Tuning the mean nearest-neighbour distance of Cu2ZnSnSe4 (I-4) by biaxial strain in the (001) plane

At which biaxial strain in the (001) plane does the mean nearest-neighbour distance of Cu2ZnSnSe4 (I-4) come to 2.435 Å, within 0.001 Å? I used PET-MAD-S 1.6 calculations in UPET to find out. I can only run the calculation at the following settings: -1.2, 0, +1.2 and +2.4 %.

I started at +1.2 %, which gives 2.450 Å.

So far the value is too high. Since stretching a crystal usually moves its atoms apart, I moved to 0 %, which gives 2.443 Å.

Taking the last two runs and joining them by a straight line gives about -1.4 % for the target. Running -1.2 %, the closest available, gives 2.435 Å.

The result meets the target of 2.435 Å within the tolerance, so the search ends after three runs.

The runs described above are listed below in chronological order.

| strain (%) | mean nearest-neighbour distance (Å) |
|---|---|
| 1.2 | 2.450 |
| 0 | 2.443 |
| -1.2 | 2.435 |